At which pressure does the density of HfTiO4 (Pmn2_1) reach 7.081 g/cm³, within 0.009 g/cm³? We answer this with PET-MAD-S 1.6 calculations in UPET. We can only run the calculations at 0, 2, 4 and 6 GPa.

At 0 GPa, the first result is 7.015 g/cm³.

The value so far is too low. Since pressure raises the density, we move to 2 GPa, which gives 7.077 g/cm³.

This meets the target of 7.081 g/cm³ within the tolerance. The search is complete.